The target is a mean nearest-neighbour distance of 3.055 Å for Bi (R-3m), with a tolerance of 0.030 Å. The setting varied is the share of Bi replaced by As. Each run uses PBEsol in VASP. Runs were possible only at the settings 0, 12.5, 62.5, 87.5 and 100 %.

The first run, at 100 %, gives 2.537 Å. Since the first setting lies at one end of the range, a result that is too low leaves only one side open. The search moves to 87.5 %. This run gives 2.572 Å. The target has not yet been reached in this direction. We go on to 62.5 %. The result is 2.670 Å. The result moved toward the target but fell short. We continue to 12.5 %. This gives 2.944 Å. The direction was right, but the step was too small. A run at 0 % goes further and yields 3.074 Å. The tolerance is met, and the search stops after five runs. By interpolation, the setting for exactly 3.055 Å is about 1.8 %.

For reference, every run from this screening is given below. The rows follow the order of execution.

```
share replaced (%)  mean nearest-neighbour distance (Å)
100                                               2.537
87.5                                              2.572
62.5                                              2.670
12.5                                              2.944
0                                                 3.074
```